Which of the crystals that contain molybdenum has the wanted mean nearest-neighbour distance

This entry searches 12 crystals that contain molybdenum for one with a mean nearest-neighbour distance of 2.14 Å, allowing 0.03 Å. I calculate candidates in turn with LAK, using VASP.

The candidates and their known mean atomic masses are:

<table>
<tr><th>candidate</th><th>mean atomic mass (u)</th></tr>
<tr><td>Ta2WMo3 (P4/mmm)</td><td>138.9</td></tr>
<tr><td>TaW6Mo (R-3m)</td><td>172.5</td></tr>
<tr><td>NbPtMo2 (P4/mmm)</td><td>120.0</td></tr>
<tr><td>MoC (NiAs type)</td><td>54.0</td></tr>
<tr><td>CdMoSiO6 (P312)</td><td>36.9</td></tr>
<tr><td>PtMo3 (Pm-3n)</td><td>120.7</td></tr>
<tr><td>VMoN2 (P-6m2)</td><td>43.7</td></tr>
<tr><td>MoSb (WC type)</td><td>108.9</td></tr>
<tr><td>Mo3P2 (P4/mbm)</td><td>70.0</td></tr>
<tr><td>WMo3N2 (Imm2)</td><td>83.3</td></tr>
<tr><td>WMo2N3 (C2/m)</td><td>69.6</td></tr>
<tr><td>Co2WMo (Cmmm)</td><td>99.4</td></tr>
</table>

Earlier results for crystals that contain molybdenum show that those with a higher mean atomic mass mostly have a larger mean nearest-neighbour distance. This guides the choice of the next candidate.

Starting with TaW6Mo, the mean nearest-neighbour distance is 2.75 Å. Above target. The next choice is Co2WMo, with a lower mean atomic mass of 99.4 u, giving 2.66 Å. The result is above the target. I turn to a crystal with a lower mean atomic mass, CdMoSiO6 (36.9 u), which gives 1.87 Å. A linear estimate from the last two results gives a mean atomic mass of about 58.3 u. The closest remaining candidate is MoC (54.0 u). Its result is 2.22 Å. The last two results, on a straight line, call for a mean atomic mass near 50.1 u. VMoN2 comes closest with 43.7 u and gives 2.12 Å. VMoN2 gives 2.12 Å and so meets the target of 2.14 Å. The search used five runs.